Search among crystals of three elements for a set Young's modulus

The search covers 12 crystals of three elements, and ends when a candidate with a Young's modulus of 257.51 GPa, within 10.00 GPa, is found. Each SevenNet-l3i5 calculation is done in SevenNet 0.13.0.

Earlier calculations give the following mean nearest-neighbour distance for the candidates:

```
candidate,mean nearest-neighbour distance (Å)
Si2SnC3 (Cmc2_1),1.95
Mo3AsP2 (R32),2.48
CuAg2Sb (Pmm2),2.85
InCu2N (R-3m),2.27
CoRu2Sn (P4_2/mmc),2.63
Ta5VN6 (P-62m),2.05
InCu2Ag (Pm),2.69
NbGaC2 (P6_3mc),2.04
TiW3Si5 (Cm),2.61
Fe2Sn3Pb (Fmm2),2.79
CdAuSn2 (P-6m2),2.88
CsK3Br4 (Im-3m),3.60
```

In earlier results for crystals of three elements, those with a larger mean nearest-neighbour distance have mostly had a lower Young's modulus. This trend, which holds for crystals of three elements, is used to guide the choice.

First, CuAg2Sb is calculated: 20.87 GPa.

The value is below the target. The next candidate has a smaller mean nearest-neighbour distance: Si2SnC3, at 1.95 Å, which gives 273.37 GPa.

On a linear estimate, the target corresponds to a mean nearest-neighbour distance near 2.01 Å. Among the remaining crystals NbGaC2 is closest, at 2.04 Å, and its result is 154.55 GPa.

The search ended without a match. Going by the results so far and the rule that guided the search, the wanted crystal should have a mean nearest-neighbour distance between 1.95 Å and 2.04 Å, but none of the untried candidates falls within that range. The closest result was that of Si2SnC3, at 273.37 GPa.